At which thickness of a film with (11-20) faces does the band gap of NaBiS2 (R-3m) come to 2.016 eV, within 0.040 eV? I tried to answer this with rSCAN calculations in VASP 6.6.1. Before these calculations, I had relaxed the crystal structures with r2SCAN. Only the following settings could be computed: 4.1, 8.1, 12.2 and 16.3 Å.

My first run, at 8.1 Å, gives 2.146 eV. Since the value is too high and one run cannot show the direction, I added a run at 12.2 Å. It gives 2.003 eV. That is close enough to the target of 2.016 eV, so the search ends after two runs.